The question here is at which strain along [100] under uniaxial stress the density of HfTi2CN2 (Imm2) reaches 8.494 g/cm³, within 0.005 g/cm³. Calculations with PBEsol in VASP answer it. One thing to be aware of is that the setting cannot be varied freely. Runs are possible at -1, -0.5, 0, +0.5 and +1 % and at no other values.

I started at -0.5 %, which gives 8.479 g/cm³.

The current result is too low, and stretching a crystal usually lowers its density. Putting those two together, the next setting to try was -1 %. It gave 8.502 g/cm³. Between -1 % and -0.5 % there is no setting left to try, and neither result is within the tolerance of the target. The target, 8.494 g/cm³, lies between them. The nearest result is that of -1 %, 8.502 g/cm³, and a linear interpolation puts the crossing at about -0.83 %.